A search for a target minimum optical phonon frequency of Cu3PSe2S2 (C2) by adjusting the shear strain between [100] and [010]

Using PET-OMat-S in UPET 0.3.1, we search for the shear strain between [100] and [010] that gives Cu3PSe2S2 (C2) a minimum optical phonon frequency of 63.9 cm⁻¹, within 0.5 cm⁻¹. At settings other than 0, +2.25, +4.5 and +6.75 %, no runs could be done.

Starting at +4.5 % gives a value of 58.0 cm⁻¹.

The value is too low. Since a single run does not show the direction, a second run follows at 0 %, giving 64.1 cm⁻¹.

The difference from the target is within the tolerance, and the search was complete after two runs.

If the runs are interpolated, the setting for exactly 63.9 cm⁻¹ is about +0.15 %.